We have 13 crystals of space group Cmmm and want one with a density of 16.16 g/cm³, allowing 0.30 g/cm³. Calculations with PET-MAD-S 1.6 in UPET 0.3.1 are made for one candidate at a time. The table below lists the mean atomic mass of each candidate, which is already known.

| candidate | mean atomic mass (u) |
|---|---|
| TaNb | 136.9 |
| ZnCd3S4 | 66.4 |
| ReMoO6 | 47.3 |
| GeTeO4 | 44.0 |
| InAsF4 | 44.3 |
| TiVSi2 | 38.7 |
| CaMgC4 | 18.7 |
| AuAsF4 | 58.0 |
| ZrHf5C2N4 | 88.6 |
| TaNb3S8 | 59.7 |
| NbW3 | 161.1 |
| WSiGe | 94.9 |
| WMoSi2Ge2 | 80.2 |

Among crystals of space group Cmmm, a higher mean atomic mass has mostly gone together with a higher density in earlier results, and this guides our choice.

The search opens with CaMgC4. Its density is 2.04 g/cm³. We fall short of the target, so the next candidate is NbW3, with a higher mean atomic mass of 161.1 u. Its result is 16.27 g/cm³. This crystal meets the requirement, which completes the search.